Target for this series: a volume per atom of 10.92 Å³ for LaAlO3 (R-3c), within 0.02 Å³, by adjusting the biaxial strain in the (11-20) plane. Calculations are done with PBEsol in VASP 6.6.1. It should be recorded that runs were possible at 0, +1, +2 and +3 % and at no other settings.

A first calculation was made at 0 %. It gave 10.79 Å³.

Given that stretching a crystal usually gives it more volume, a value that is too low indicates on which side the next setting should lie. Accordingly, +1 % was chosen and gave 10.92 Å³.

This result falls within the accepted tolerance around the target of 10.92 Å³. No further setting was tested.